Solution sheet: maximum zone-centre phonon frequency without LO shift of crystals that contain iodine

Among 10 crystals that contain iodine, which one has a maximum zone-centre phonon frequency without LO shift of 576.8 cm⁻¹, within 7.0 cm⁻¹? Calculations with PET-OMat-S+D3(BJ) in UPET 0.3.1 check one candidate at a time.

Each candidate has a known mean nearest-neighbour distance from earlier calculations. See the table.

```
candidate           mean nearest-neighbour distance (Å)
LuCuBiI (P3m1)                                   2.7004
ZrPI (P3m1)                                      2.6945
LuCuIN (P3m1)                                    2.1646
MgGaSe2I (P2/m)                                  2.6246
MgInSe2I (P2/m)                                  2.6820
Ca2BiI (P3m1)                                    3.1125
LuCuSbI (P3m1)                                   2.6366
LuCuAsI (P3m1)                                   2.4914
BiSbSe2I2 (P2_1/m)                               2.8672
LuCuPI (P3m1)                                    2.4155
```

Earlier results for crystals that contain iodine show that a larger mean nearest-neighbour distance mostly goes with a lower maximum zone-centre phonon frequency without LO shift. We use this to choose.

MgGaSe2I is calculated first. Its maximum zone-centre phonon frequency without LO shift is 294.4 cm⁻¹. The value is too low. A smaller mean nearest-neighbour distance should help, so we try LuCuIN (2.1646 Å). It gives 574.0 cm⁻¹. The result meets 576.8 cm⁻¹. This is the crystal we sought, found after two runs.